**Looking through crystals that contain zinc for a target value of transverse speed of sound**

Target: a transverse speed of sound of 2.94 km/s, within 0.05 km/s, for one of 9 crystals that contain zinc. Calculations are done one at a time with MACE-MPA-0 in MACE. Candidates with their known mean atomic mass:

```
candidate,structure,mean atomic mass (u)
Zn4Cd3HgSe8,R3m,89.44
MnZn3O4,Pm-3m,39.38
ZnSiN2,P3m1,30.37
MgZn2O3,P6_3mc,33.84
CaZn4Cu,Cmmm,60.86
Zn5CoO6,Cm,40.15
Zr6ZnSb2,P-62m,95.14
Zn3Pt,P-6m2,97.81
Mg2ZnCdS2O2,Pm,40.31
```

For crystals that contain zinc, earlier results link a higher mean atomic mass with a lower transverse speed of sound in most cases. Candidates are picked with this in mind.

First candidate: Zn4Cd3HgSe8, with a transverse speed of sound of 1.76 km/s.

The result lies below the target. The next candidate therefore has a lower mean atomic mass: Mg2ZnCdS2O2, at 40.31 u, which gives 2.67 km/s.

The result is below target. Next comes ZnSiN2, whose mean atomic mass is lower at 30.37 u, and it gives 4.33 km/s.

Drawing a straight line through the two latest points gives a mean atomic mass of roughly 38.69 u. MnZn3O4, with 39.38 u, is nearest and yields 2.93 km/s.

Match found. The search ends with this crystal.